Among 12 crystals of space group P6_3/mmc, I searched for one with a minimum direct gap of 1.5 eV, within 0.1 eV. The calculations used rev-vdW-DF2 in VASP, one candidate per run. Each candidate's formation energy is known from earlier calculations, as follows:

```
candidate  formation energy (eV/atom)
CrSe2                           -0.49
PbSe                            -0.42
SnTe                            -0.12
WSe2                            -0.55
WTe2                            -0.05
MoSe2                           -0.68
MoTe2                           -0.26
BP                              -0.02
TlI                             -0.76
MoS2                            -1.04
ScN                             -1.99
WS2                             -0.97
```

The choice was guided by earlier results for crystals of space group P6_3/mmc. In those, a higher formation energy mostly came with a smaller minimum direct gap.

1. CrSe2 came first. Its minimum direct gap is 0.7 eV.
2. That is too low. So the next candidate has a lower formation energy: MoS2, at -1.04 eV/atom. It gives 1.7 eV.
3. A straight line through the last two points suggests a formation energy of about -0.93 eV/atom. So I took WS2, at -0.97 eV/atom, the closest remaining match. That gives 1.8 eV.
4. WS2 took the result further from the target. That shows the formation energy is only a rough guide. Since the value lies above the target, we choose TlI, a crystal with a higher formation energy (-0.76 eV/atom). It returns 2.7 eV.
5. With TlI, the rule of thumb failed. Other factors besides formation energy matter here. Since the value is too high, the search moves to WSe2, whose formation energy is higher at -0.55 eV/atom. Its result is 1.5 eV.

So this is the crystal that meets 1.5 eV.